At which thickness of a film with (111) faces does the mean nearest-neighbour distance of Al2Cu (antifluorite) reach 2.4453 Å, within 0.0005 Å? Calculations with EAM in LAMMPS 22 Jul 2025 answer this. Only 6.6, 9.9, 13.2 and 16.5 Å are possible as settings for the runs.

Starting at 6.6 Å, the calculation gives 2.4361 Å.
An end setting was tried first, and the value it gave lies below the target. The remaining candidates are therefore all on one side. 13.2 Å is next and yields 2.4453 Å.
This result is close enough to the target, so no further run is needed.